The goal is the biaxial strain in the (11-20) plane that brings the density of Si3Ge3N8 (P3) to 4.19 g/cm³, with a tolerance of 0.01 g/cm³. The runs use PET-OMAD-S in UPET 0.3.1. The search is limited to the settings 0, +1, +2 and +3 %.

The search begins at +3 %, with a result of 4.13 g/cm³.
Because stretching a crystal usually lowers its density, a result that is too low points to +2 % as the next setting. That run gives 4.19 g/cm³.
With the result inside the tolerance around the target of 4.19 g/cm³, the search finishes after two runs.